Screening crystals that contain tantalum for a target density of states near the Fermi level

Which of 11 crystals that contain tantalum has a density of states near the Fermi level of 1.331 states/eV per atom, within 0.020 states/eV per atom? The density of states near the Fermi level is calculated with vdW-DF-C09 in SIESTA, one candidate at a time.

The candidates, with their known mean atomic mass:

```
candidate  structure  mean atomic mass (u)
TaS2            R-3m                 81.69
TaAs2         I4/mmm                110.26
TaVN2           P3m1                 64.98
TaSnSe4         P2/m                102.59
TaMoN2          P3m1                 76.23
MgTa3          Pm-3n                141.79
TaAl3         I4/mmm                 65.47
Sr2TaS2O2       Imm2                 64.62
TaS2        P6_3/mmc                 81.69
TaSeS         P6_3mc                 97.33
TaWO4          I-4m2                 71.46
```

The choice is guided by earlier results for crystals that contain tantalum: where the mean atomic mass is higher, the density of states near the Fermi level is mostly higher as well. The first candidate is TaAs2, with a density of states near the Fermi level of 0.456 states/eV per atom. This is too low, so a crystal with a higher mean atomic mass comes next: MgTa3, with 141.79 u. It gives 1.338 states/eV per atom. The result is within the tolerance, and this crystal is the one sought.